# Target band gap among crystals that contain lead

Target: band gap of 2.6 eV (tolerance 0.2 eV). Candidates: 13 crystals that contain lead. Method: HSE06, VASP, one candidate per run. Structure relaxation was carried out with PBEsol prior to the calculations reported here.

Mean atomic mass of the candidates, known in advance:

| candidate | structure | mean atomic mass (u) |
|---|---|---|
| KPbAs | P6_3/mmc | 107.1 |
| SnPbC2 | P3m1 | 87.5 |
| BaSrHfPbO6 | P4_2/mmc | 70.7 |
| WPbO4 | I4_1/a | 75.8 |
| CsPbF3 | cubic perovskite | 79.4 |
| Pb2SeS | Pmm2 | 131.4 |
| Pb3TeSeS | I4mm | 143.4 |
| Pb5Te4S | I4/mmm | 157.8 |
| Cs2CdPbCl6 | Fm-3m | 79.8 |
| Cd2PbS3 | Imm2 | 88.0 |
| Pb2TeSe | P4mm | 155.2 |
| ZrHfTi2Pb4O12 | I4mm | 69.3 |
| SiGe2PbN4O2 | P1 | 46.9 |

Among crystals that contain lead, a higher mean atomic mass has mostly gone with a smaller band gap in earlier results, and the search uses this.

The first candidate is Pb3TeSeS. Its band gap is 0.6 eV.

Too low. Next candidate with a lower mean atomic mass: Cd2PbS3 (88.0 u), result 2.5 eV.

Search complete: this crystal meets 2.6 eV.